The aim is to find, among 12 films that contain selenium, a crystal whose electron affinity is 4.65 eV, to within 0.04 eV. Candidates are calculated one after the other using PBE in Quantum ESPRESSO. Earlier calculations already give the band gap for every candidate, as listed here.

| candidate | crystal structure | film | band gap (eV) |
|---|---|---|---|
| Cd2TeSe(10-10) | – | 8 Å, Te at the surface | 1.0 |
| Zn4BeSe5(100) | I-4m2 | 7.9 Å | 2.0 |
| Zn2CdSe2S(010) | Cm | 4.1 Å | 2.3 |
| Sc2Se3(010) | Pnma | 7.6 Å | 1.6 |
| Y2Se2S(11-20) | P-6m2 | 8.8 Å | 0.8 |
| ZnCdTeSe(11-20) | R3m | 4.4 Å | 2.1 |
| Pb3TeSe2(010) | C2/m | 20.2 Å | 0.4 |
| ScSnSe2I(100) | I-4m2 | 6.8 Å | 0.7 |
| Cd6Te5Se(10-10) | P31m | 6.9 Å | 1.7 |
| Zn2SeS(11-20) | P3m1 | 5.9 Å | 2.5 |
| InCuSe2(110) | I-42d | 8.3 Å | 0.6 |
| Cd3Se2S(100) | Imm2 | 8.6 Å | 1.4 |

Earlier results for films that contain selenium show that those with a larger band gap mostly have a smaller electron affinity, which helps guide the choice.

The search starts with Zn2SeS(11-20), which gives 3.61 eV. Since the result is below the target, a crystal with a smaller band gap comes next. ScSnSe2I(100), at 0.7 eV, gives 4.62 eV. So this is the crystal in question, and the search stops after two runs.